The aim is to identify which of 13 crystals of space group P3m1 has an elastic constant C12 of 137.1 GPa, within 4.0 GPa. The elastic constant C12 is calculated for one candidate at a time with PBE in the unnamed code.

For each candidate, the mean nearest-neighbour distance has been obtained in earlier calculations. These values are listed here.

| candidate | mean nearest-neighbour distance (Å) |
|---|---|
| SiC7 | 1.58 |
| AlRh | 2.53 |
| MoSiC2 | 1.94 |
| GaIn2Sb2N | 2.45 |
| Cd6TeSe5 | 2.70 |
| Zn3Te2Se | 2.58 |
| CsInWMoO8 | 1.94 |
| Y2AlGaN4 | 2.02 |
| AlIn2AsP2 | 2.50 |
| Be3HgSeS3 | 2.18 |
| CdHg2Te2Se | 2.79 |
| YAlInN3 | 2.26 |
| Si3Ge3Sn2 | 2.50 |

Earlier results for crystals of space group P3m1 show that those with a larger mean nearest-neighbour distance mostly have a lower elastic constant C12. This is used to guide the choice of candidates.

The search begins with CdHg2Te2Se, giving 28.6 GPa. As the last result is too low, MoSiC2, with a smaller mean nearest-neighbour distance (1.94 Å), was calculated next and gave 140.0 GPa. This is within the tolerance of the target, so this crystal is the one sought, and the search was ended after two runs.